Objective: a linear thermal expansion coefficient at 300 K of 6.6 ×10⁻⁶/K ± 0.1 ×10⁻⁶/K for Mo (bcc), reached by adjusting the share of Mo replaced by Nb. Method: PBEsol, run in Quantum ESPRESSO. The available settings are limited to 0, 25, 50, 75 and 100 %, and no runs are possible in between.

A first run at 100 % gives a value of 7.1 ×10⁻⁶/K. With 50 %, the next run gives 5.5 ×10⁻⁶/K. This follows from the first run, which used the outermost setting and returned a value that was too high, so only one side of the range was left to search.

By a linear estimate the target lies at about 84 %. The nearest setting, 75 %, is run next and gives 6.6 ×10⁻⁶/K. That meets the target of 6.6 ×10⁻⁶/K within the set tolerance, so no further runs are needed.

Below is the complete list of runs, in the order in which they were performed.

| share replaced (%) | linear thermal expansion at 300 K (×10⁻⁶/K) |
|---|---|
| 100 | 7.1 |
| 50 | 5.5 |
| 75 | 6.6 |